Which of the 14 films with (100) faces has an ionisation energy of 5.5 eV? A result within 0.1 eV is accepted, and the ionisation energy is obtained for each candidate separately from r2SCAN+rVV10 calculations in VASP 6.6.1. The geometries were taken from an earlier relaxation carried out with PBEsol.

The table below lists the band gap of the candidates, taken from earlier calculations.

| candidate | crystal structure | film | band gap (eV) |
|---|---|---|---|
| Al5As3P2(100) | I-4m2 | 4.0 Å | 2.26 |
| Mg4CdS5(100) | I-4m2 | 6.0 Å | 3.08 |
| TiO2(100) | C2/m | 11.7 Å | 3.25 |
| GeTe(100) | – | 12 Å, Ge at the surface | 0.38 |
| LaTeF(100) | P4/nmm | 10.6 Å | 1.57 |
| YbH2(100) | Pnma | 11.3 Å | 3.50 |
| YAgTe2(100) | P-42_1m | 17.3 Å | 0.92 |
| CsInSe3(100) | P2_1/c | 8.0 Å | 2.20 |
| MgHg4Te5(100) | I-4m2 | 9.2 Å | 1.05 |
| Pb4TeSe2S(100) | I4/mmm | 15.4 Å | 0.54 |
| Ga2O3(100) | C2/m | 17.9 Å | 2.87 |
| SiO2(100) | rutile | 8.4 Å | 5.46 |
| HfTiO4(100) | I-4m2 | 7.8 Å | 3.43 |
| Bi2Se3(100) | Pnma | 17.5 Å | 1.20 |

Earlier results for films with (100) faces show a tendency for a larger band gap to go with a higher ionisation energy, and this tendency guides the search.

A first calculation is made for MgHg4Te5(100), giving 5.2 eV.

A value below the target calls for a crystal with a larger band gap. The choice falls on Bi2Se3(100) (1.20 eV), which yields 5.5 eV.

This crystal meets the target within the tolerance, and no further candidates are examined after two runs.